To identify which of 11 crystals of space group P3m1 has a band gap of 0.62 eV, within 0.10 eV, candidates are calculated singly with PBE0 in VASP 6.6.1. The geometries used here had been relaxed with PBE. Each candidate is listed below with its mean atomic mass, which is already known.

```
candidate   mean atomic mass (u)
Al6SbAs2P3                    44
ZrHfSnO6                      54
Ga2InP3                       58
Hg3SeS2                      124
HgPbSeS                      130
CuAgCl2                       61
MgSnN2                        43
MgHg3Te2S2                   118
Al3Ga2InN6                    35
AlIn2As3                      80
Zn5PbS6                       61
```

In earlier results for crystals of space group P3m1, the band gap is mostly smaller when the mean atomic mass is higher. This relation is used to select the next candidate. The search starts with Al3Ga2InN6, which gives 3.12 eV. Since the value exceeds the target, a crystal with a higher mean atomic mass is chosen next. This is Hg3SeS2, at 124 u, which gives 0.64 eV. This lies inside the tolerance, which identifies this crystal as the one sought.